### BaCaSeO (P4/mmm): volume per atom controlled by pressure

We look for the pressure that brings the volume per atom of BaCaSeO (P4/mmm) to 24.73 Å³, within 0.09 Å³, using CHGNet 0.3.0 calculations in the chgnet package. Only the settings 0, 1.5, 3 and 4.5 GPa are available for runs.

The first run, at 0 GPa, gives 25.41 Å³. The result so far is too high. As pressure lowers the volume per atom, the search moves to 3 GPa, which yields 24.15 Å³. A linear estimate from the last two runs gives about 1.6 GPa. The next run uses the nearest setting, 1.5 GPa, and gives 24.75 Å³. This matches the target of 24.73 Å³ within the tolerance, so the search ends after three runs.